Which share of Pb replaced by Sn gives Pb (fcc) a bulk modulus of 48.48 GPa, to within 0.60 GPa? We find out by calculating with PET-OMAD-S in UPET. The settings we can actually compute are 0, 25, 50 and 75 %, and that is the full list.

We start at 0 % and get 38.90 GPa.

Starting at an end of the range, we get a value that is too low. That leaves one direction to search in. 50 % comes next and gives 48.12 GPa.

We are within the tolerance now, so we can stop. In total it takes two runs.